Among 13 crystals that contain sulfur, one with an effective hole mass of 0.20 mₑ to within 0.03 mₑ is sought. Each candidate in turn is calculated with rev-vdW-DF2 in VASP.

The minimum direct gap of every candidate is known from previous calculations and is collected in the following table.

```
candidate,minimum direct gap (eV)
GeSnS2 (Pma2),0.708
Mo2SeS3 (Imm2),1.225
WMoS4 (Pmma),1.466
Zr2HfSe3S3 (P3m1),1.171
NiPS3 (C2/m),0.622
Ca3SO6 (P2_1/m),3.499
MoSeS (P-6m2),0.828
WMo3Se4S4 (Pm),1.055
Al6Se5S (Cm),1.364
Sb2Te2S (Cm),0.354
GaIn3S4 (Cm),0.668
Mo2SeS3 (P2_1/m),1.329
Sb4Te3S3 (Cm),0.567
```

Earlier results for crystals that contain sulfur show that those with a larger minimum direct gap mostly have a larger effective hole mass. This relation guides the choice among the candidates.

The search starts with NiPS3, which gives 0.76 mₑ. The result is too high. The next candidate therefore has a smaller minimum direct gap: Sb2Te2S, at 0.354 eV, which gives 0.20 mₑ. It is thus the crystal that was looked for.